**A prescribed strain normal to the plane for WMoTeS3 (P3m1) and the biaxial strain in the (0001) plane required to reach it**

The following question is considered: at which biaxial strain in the (0001) plane is a strain normal to the plane of -0.565 % obtained for WMoTeS3 (P3m1), within 0.100 %? It is answered by calculations with PBE+D3(BJ) in VASP 6.6.1. The settings open to calculation are restricted to -3, -1.5, +1.5 and +3 %.

The search is begun at -1.5 %, where 0.538 % is obtained.

Because the current result is too high and a crystal that is stretched in a plane usually gets thinner across it, the search proceeds to +3 %. The value found there is -1.228 %.

A straight line drawn through the last two points meets the target at about +1.3 %. The next run is carried out at the nearest available setting, +1.5 %, with the result -0.633 %.

This is within the tolerance, and the search ends.